## Target transverse speed of sound among crystals of four elements

Which of 10 crystals of four elements has a transverse speed of sound of 1.486 km/s, within 0.070 km/s? The transverse speed of sound is calculated with PET-MAD-S 1.6 in UPET, one candidate at a time. Earlier calculations give the following values of mean nearest-neighbour distance for the candidates.

```
candidate              mean nearest-neighbour distance (Å)
LaSc2S4I (P4/mmm)                                   2.6169
MgAl2AgAu2 (P-3m1)                                  2.7030
Ti3VAl2N2 (P3m1)                                    2.2323
ZnSnSbAs (I2_12_12_1)                               2.5638
Cd10Te8SeS (Cm)                                     2.7588
GaBSbAs (R3m)                                       2.2198
ZnHgSeS (P3m1)                                      2.4602
In2Ag2Te3S (C2)                                     2.6300
ScAlIn2N4 (P3m1)                                    2.0369
AlGa4As3N2 (R3m)                                    2.1649
```

Earlier results for crystals of four elements show that a larger mean nearest-neighbour distance mostly comes with a lower transverse speed of sound. This trend guides the choice of candidates.

Candidate 1 is ZnSnSbAs, and the result is 2.214 km/s. This is above the target, so the next candidate has a larger mean nearest-neighbour distance: MgAl2AgAu2, with a mean nearest-neighbour distance of 2.7030 Å. It gives 1.850 km/s. Too high. Moving to a larger mean nearest-neighbour distance, the next candidate is Cd10Te8SeS (2.7588 Å), with a result of 1.506 km/s. The search ends here, since this crystal meets the target within the tolerance.